At what pressure would the mean nearest-neighbour distance of Al2AsP (R3m) reach 2.377 Å, within 0.003 Å? Calculations with PBEsol in VASP 6.6.1 were used to find out. Only a fixed set of settings was available for the simulations: 0, 1.5, 3 and 6 GPa.

Starting at 0 GPa, the calculation returned 2.393 Å.

With the current value too high, the search drew on a basic fact: pressure usually brings the atoms closer together. Following it, the next run was made at 3 GPa and gave 2.365 Å.

The last two runs, joined by a straight line, pointed to roughly 1.7 GPa. At 1.5 GPa, the closest setting on offer, the result was 2.379 Å.

The run at 1.5 GPa gave 2.379 Å, close enough to 2.377 Å, and the search ended after three runs.